Calculations with PBE in GPAW, one candidate at a time, are to find which of 12 films with (110) faces that contain fluorine has an electron affinity of 2.5 eV within 0.1 eV. The table below lists the band gap of every candidate, taken from earlier calculations.

<table>
<tr><th>candidate</th><th>crystal structure</th><th>film</th><th>band gap (eV)</th></tr>
<tr><td>K2SiBrF5(110)</td><td>–</td><td>12 Å, Br at the surface</td><td>1.60</td></tr>
<tr><td>Rb2KCrF6(110)</td><td>Fm-3m</td><td>9.5 Å</td><td>1.96</td></tr>
<tr><td>Na2BrF(110)</td><td>P4/mmm</td><td>11.2 Å</td><td>4.44</td></tr>
<tr><td>Cs2GeF6(110)</td><td>Fm-3m</td><td>13.0 Å</td><td>5.80</td></tr>
<tr><td>Cs2TlFeF6(110)</td><td>Fm-3m</td><td>6.6 Å</td><td>1.57</td></tr>
<tr><td>K2SiF6(110)</td><td>Fm-3m</td><td>8.8 Å</td><td>6.61</td></tr>
<tr><td>SrF2(110)</td><td>fluorite</td><td>10.4 Å</td><td>5.44</td></tr>
<tr><td>NaFeF3(110)</td><td>Cmcm</td><td>9.0 Å</td><td>0.29</td></tr>
<tr><td>Na2ClF(110)</td><td>P4/mmm</td><td>13.3 Å</td><td>4.98</td></tr>
<tr><td>Pb2ClOF(110)</td><td>Cmme</td><td>5.3 Å</td><td>3.02</td></tr>
<tr><td>SrCa2F6(110)</td><td>Immm</td><td>9.8 Å</td><td>6.44</td></tr>
<tr><td>KNaGeF6(110)</td><td>F-43m</td><td>11.7 Å</td><td>5.25</td></tr>
</table>

The choice is guided by earlier results for films with (110) faces that contain fluorine, in which the electron affinity is mostly smaller where the band gap is larger.

The search starts with SrCa2F6(110), which gives 1.4 eV.

The result is too low, which points to a smaller band gap. The next candidate is therefore Na2BrF(110), with a band gap of 4.44 eV, and it gives 2.1 eV.

A linear estimate from the last two results places the target near a band gap of 3.30 eV. The closest remaining candidate is Pb2ClOF(110) (3.02 eV), which gives 2.5 eV.

This is the crystal in question, and no further candidates need be examined.